# Finding the shear strain between [001] and [110] that gives GaP (zinc blende) a chosen minimum direct gap

The aim is to find the shear strain between [001] and [110] at which GaP (zinc blende) has a minimum direct gap of 2.311 eV, to within 0.010 eV. Each trial setting is calculated with r2SCAN+D3(BJ) using the unnamed code. Runs are available at 0, +1.5, +3 and +4.5 % and at no other settings.

At 0 %, the starting point, the calculation yields 2.480 eV. With the first run at a limit of the range and its value too high, the remaining choices all lie on one side. The run at +1.5 % yields 2.406 eV.

Drawing a straight line through the last two points puts the target near +3.4 %. We run the closest available setting, +3 %, and obtain 2.308 eV. The result is close enough to the target of 2.311 eV, and no further runs are needed.